The question was what strain along [001] under uniaxial stress brings the density of KNaAl2Te4 (I422) to 4.43 g/cm³, give or take 0.01 g/cm³. I searched for the answer with PBEsol in the unnamed code. I can't choose the setting freely. The runs can be done at -3, -1.5, 0, +1.5 and +3 % and at no other values.

Starting at +3 %, I got a value of 4.31 g/cm³. The last result was too low, and since stretching a crystal usually lowers its density, 0 % was the sensible next setting. That run gave 4.40 g/cm³. A linear estimate from the two latest runs gives about -1.0 %. The nearest available setting is -1.5 %, and there the result was 4.43 g/cm³. This is close enough to 4.43 g/cm³, and the search ended with that run.